### Pressure needed for a given lattice parameter a in Si5Ge6C (P3m1)

Target: a lattice parameter a of 3.8001 Å ± 0.0100 Å for Si5Ge6C (P3m1). Setting varied: pressure. Method: PBEsol, run in GPAW. Only the settings 0, 5, 10 and 20 GPa are available for runs.

A first run at 5 GPa yields 3.7286 Å. So far the value is too low, and pressure usually shortens the lattice parameters. Hence the next run uses 0 GPa. Result: 3.8006 Å. This matches the target of 3.8001 Å within the tolerance, so the search ends after two runs. Exactly 3.8001 Å would lie at about 0.03 GPa, by interpolation between runs.